At which pressure the band gap of AlBN2 (P-6m2) comes to 2.00 eV, within 0.02 eV, is settled here by calculations with PBE+D3(BJ) in GPAW. Only the settings 0, 1.5, 3 and 4.5 GPa were available for the runs.

Starting at 0 GPa, the calculation gives 2.21 eV. A value that is too high at an end of the range leaves just one direction to go. So the search moves to 3 GPa. This run gives 1.93 eV. The target lies between the results at 0 GPa and 3 GPa, so the next run is at 1.5 GPa, between the two. It gives 2.05 eV. Neither of the adjacent settings 1.5 GPa and 3 GPa meets the tolerance, although the target of 2.00 eV lies between their results. The closest result belongs to 1.5 GPa, with 2.05 eV. A linear estimate between the two puts the crossing at roughly 2.1 GPa.